The goal is an electron affinity of 3.77 eV for CdTe (wurtzite), with a tolerance of 0.04 eV. We vary the thickness of a film with (10-10) faces and calculate each case with PBE in GPAW 26.7.0. Before these calculations, each structure had been relaxed with PBEsol. Runs can only be made at 4, 7.9, 11.9 and 15.9 Å.

The first run, at 11.9 Å, gives 3.90 eV. The result is too high, but one point alone does not show the direction. A second run at 4 Å gives 3.23 eV.

With the target between the results at 4 Å and 11.9 Å, the obvious next step is 7.9 Å. It yields 3.75 eV. This meets the target of 3.77 eV within the tolerance. The search took three runs.